Finding the biaxial strain in the (0001) plane that gives GaN (wurtzite) its wanted strain normal to the plane

At which biaxial strain in the (0001) plane does the strain normal to the plane of GaN (wurtzite) reach 1.018 %, within 0.100 %? Calculations with Tersoff in LAMMPS 22 Jul 2025 answer this. Only the settings -1.6, -0.8, +0.8 and +1.6 % are available for a run, and the search stays within them.

At +1.6 %, the first calculation yields -0.998 %. At this point the value is too low. The next run uses +0.8 %, because a crystal that is stretched in a plane usually gets thinner across it, and it gives -0.507 %.

Drawing a straight line through the last two results, we expect the target at about -1.68 %. The closest setting we can use is -1.6 %, which yields 1.069 %. That is close enough to the target of 1.018 %, and the search ends here.

The table below lists every run described above, in the order in which we make them.

```
strain (%)	normal strain (%)
1.6	-0.998
0.8	-0.507
-1.6	1.069
```